# Finding the pressure that sets the volume per atom of TiVSi2 (Cmmm)

Question: at which pressure does the volume per atom of TiVSi2 (Cmmm) reach 13.89 Å³, within 0.05 Å³? We answer this with PBE calculations in SIESTA 5.4.2. The list of possible settings is fixed: 0, 4, 8 and 12 GPa. Runs at other settings are not possible.

The search begins at 12 GPa, with a result of 12.94 Å³. The search stands at a value that is too low. It is known that pressure lowers the volume per atom. Following that, the next setting is 8 GPa. It gives 13.22 Å³. A linear estimate from the last two points puts the target near −1.6 GPa. We run 0 GPa, the closest setting. It gives 13.91 Å³. That is within the tolerance of the target. The search ends here.